The problem is to find the strain along [001] under uniaxial stress at which the uniaxial stress of TiN (rock salt) reaches 13.817 GPa, within 2.000 GPa. Calculations with PBE in ABINIT are used to answer it. Calculations are available only at the following settings: -3, -1.5, +1.5 and +3 %.

The first run, at -1.5 %, gives -8.702 GPa.
As the value found so far is too low and more stretching needs more tensile stress, the search continues with +3 %. The result at this setting is 13.510 GPa.
The result is within the tolerance, so the target of 13.817 GPa is met and no further runs are needed.